We seek, among 11 crystals of space group P-6m2 that contain carbon, a crystal whose maximum zone-centre phonon frequency without LO shift is 707 cm⁻¹ to within 4 cm⁻¹. Each candidate is calculated in turn using PBEsol in the unnamed plane-wave code.

The mean nearest-neighbour distance of each candidate is known from earlier calculations and is listed below.

```
candidate,mean nearest-neighbour distance (Å)
HfNbC2,2.284
TiMoC2,2.060
TaMo2CN2,2.181
W2MoC3,2.186
Ti4InGeC2,2.292
SiCO4,1.423
TiTa2CN2,2.191
TaSiC2,2.013
Nb2MoCN2,2.185
TaNb2CN2,2.211
Nb5C2N3,2.220
```

Among crystals of space group P-6m2 that contain carbon, a larger mean nearest-neighbour distance mostly goes with a lower maximum zone-centre phonon frequency without LO shift, according to earlier results. The search uses this rule. For TaNb2CN2, the first candidate, the calculation gives 675 cm⁻¹. This is too low, so a crystal with a smaller mean nearest-neighbour distance is tried next: TaMo2CN2, whose mean nearest-neighbour distance is 2.181 Å. It gives 683 cm⁻¹. The result is below target, so a smaller mean nearest-neighbour distance is called for. TiMoC2 has 2.060 Å and comes out at 710 cm⁻¹. This crystal is the one sought, and the search ends.